### Search over biaxial strain in the (100) plane for a target density in Ga2O3 (C2/m)

Calculations with PBEsol in VASP 6.6.1 serve to locate the biaxial strain in the (100) plane at which Ga2O3 (C2/m) reaches a density of 5.80 g/cm³, within 0.01 g/cm³. Runs are possible at -2, -1, 0, +1 and +2 % only, so the answer has to be one of these settings.

The search begins at 0 %, with a result of 5.88 g/cm³. With the value too high, the choice of the next setting follows from the fact that stretching a crystal usually lowers its density. It is +2 %, with a result of 5.80 g/cm³. This is within the tolerance, and the search ends after two runs.